For Si2Ge3Sn (Imm2), find the biaxial strain in the (001) plane that gives an in-plane stress of 1.643 GPa, to within 0.200 GPa. You compute each setting with MACE-MPA-0 in MACE. You can run the calculation only at -2.4, -1.2, +1.2 and +2.4 %.

At -2.4 %, the first calculation yields -2.157 GPa. The current value is too low. From physics we know that more stretching needs more tensile stress, so -1.2 % is the sensible next choice. It yields -1.073 GPa. The value moved toward the target but did not reach it. You continue to +1.2 % and get 1.044 GPa. From a linear estimate, the target lies at about +1.9 %. You run the nearest setting, +2.4 %, which gives 2.000 GPa. The target of 1.643 GPa lies between the results for +1.2 % and +2.4 %, which are neighbours among the available settings. Neither result falls within the tolerance, so the search ends without a match. The closest is +2.4 % with 2.000 GPa, and linear interpolation puts the target at about +2.0 %.